Dependence of the density of TaAl2 (P6_222) on pressure

This section finds, by PBEsol calculations in GPAW 26.7.0, the pressure at which the density of TaAl2 (P6_222) comes within 0.04 g/cm³ of 8.17 g/cm³. Calculations are available only at 0, 4, 8, 12 and 16 GPa.

At 12 GPa, the calculation yields 8.49 g/cm³. The result is too high. The next setting, 4 GPa, was taken on the side indicated by the fact that pressure raises the density. It gave 8.09 g/cm³. Since the results at 4 GPa and 12 GPa bracket the target, 8 GPa is tried next and gives 8.30 g/cm³. Between the adjacent settings 4 GPa and 8 GPa the result passes the target 8.17 g/cm³, but neither value is within the tolerance. The nearest result belongs to 4 GPa and is 8.09 g/cm³. Interpolating linearly, the target would be reached at about 5.5 GPa.